### ThCN (C2/m): adjusting the biaxial strain in the (100) plane to obtain a set band gap

This search looked for the biaxial strain in the (100) plane that gave ThCN (C2/m) a band gap of 1.906 eV, within 0.050 eV. The band gap was calculated with PBEsol, using the unnamed code. We were able to run the calculations at -2, -1, 0 and +2 % and at no other settings.

The first run, at -2 %, gave 0.802 eV. The value from the first run was too low, and that run had been made at one end of the range of settings. This left only settings on one side, and of these 0 % was run next, giving 1.321 eV. The last two runs, joined by a straight line, pointed to about +2.3 %. Since the nearest available setting was +2 %, the run was made there. It gave 1.883 eV. This was within the tolerance of the target, so the search ended.